Calculations with PBEsol in GPAW 26.7.0 serve to find the biaxial strain in the (111) plane that brings the mean nearest-neighbour distance of ZnO (zinc blende) to 1.9849 Å, to within 0.0010 Å. Calculations are available only at -1.5, 0, +1.5 and +3 %, so the answer must be chosen from these settings.

A first calculation at 0 % yields 1.9707 Å. Because stretching a crystal usually moves its atoms apart, a value that is too low calls for a move to +1.5 %. That setting gives 1.9790 Å.

The last two points, joined by a straight line, meet the target at roughly +2.6 %. The closest available setting is +3 %, with a result of 1.9846 Å. The target of 1.9849 Å is thereby reached within the tolerance, after three runs in total.